PET-OMat-S calculations in UPET 0.3.1 are used to identify, among 9 point defects in crystals that contain arsenic, a crystal whose change in volume per atom equals −1.71 % within 0.10 %. One candidate is calculated at a time.

The distance to the site's neighbours of each candidate, as known from earlier calculations, is listed in the following table.

```
candidate   crystal structure                      defect  mean distance to neighbours (Å)
Al3InBAs5                 R3m  Ga-doped, cell of 40 atoms                             2.44
Al3As2P                    Cm  Mg-doped, cell of 36 atoms                             2.56
AlInAsP                  P3m1  Si-doped, cell of 36 atoms                             2.50
Ga7Sb3As3P                 P1  Be-doped, cell of 28 atoms                             2.37
AlAs                rock salt                    12.5% Zn                             2.67
TaWAs2                   Pmm2                    12.5% Nb                             2.61
In2Pt10AsP               Pmmm                      10% Ga                             2.86
Al2Ga6As7P               P3m1  Zn-doped, cell of 48 atoms                             2.46
In3AsP2                    Cm                    5.56% Ru                             2.34
```

For point defects in crystals that contain arsenic, it is known from earlier results that the change in volume per atom is mostly larger where the distance to the site's neighbours is larger. This relation is applied when candidates are chosen.

1. A value of 1.20 % is obtained for In2Pt10AsP with 10% Ga, the first candidate.
2. As the result is too high, Zn-doped Al2Ga6As7P is calculated next, its distance to the site's neighbours of 2.46 Å being smaller. It yields −0.19 %.
3. The value exceeds the target, so a candidate with a smaller distance to the site's neighbours is chosen. For In3AsP2 with 5.56% Ru (2.34 Å), −1.66 % is obtained.

This crystal is therefore the one sought, and the search was ended after three runs.